The biaxial strain in the (001) plane at which ScFeAu2O4 (C2/m) reaches a target density

Calculations with SevenNet-0 in SevenNet were used to find the biaxial strain in the (001) plane at which ScFeAu2O4 (C2/m) has a density of 8.57 g/cm³, within 0.01 g/cm³. Calculations are available only at -1, -0.5, 0, +0.5 and +1 %.

The first run, at 0 %, gave 8.52 g/cm³. So far the result is too low. It is known that stretching a crystal usually lowers its density. The search therefore moves to -0.5 %. There the value is 8.58 g/cm³. This lies within the tolerance of the target value. No further runs are needed.